### Adjusting the biaxial strain in the (001) plane to obtain a chosen in-plane stress for FeNi (P4/mmm)

This study searches for the biaxial strain in the (001) plane that brings the in-plane stress of FeNi (P4/mmm) to -2.9 GPa, to within 0.3 GPa, using PBE calculations in VASP 6.6.1. Runs can be performed at -1, -0.5, +0.5 and +1 %, and at no settings in between.

A first calculation at +1 % returns 2.4 GPa. At this point the result is too high. It is known that more stretching needs more tensile stress. This points the search toward +0.5 %, where the value is 1.3 GPa. From the last two runs, a linear estimate puts the target at about -1.41 %. The closest setting available is -1 %, and there the result is -2.9 GPa. This meets the target of -2.9 GPa within the tolerance, so the search stops after three runs.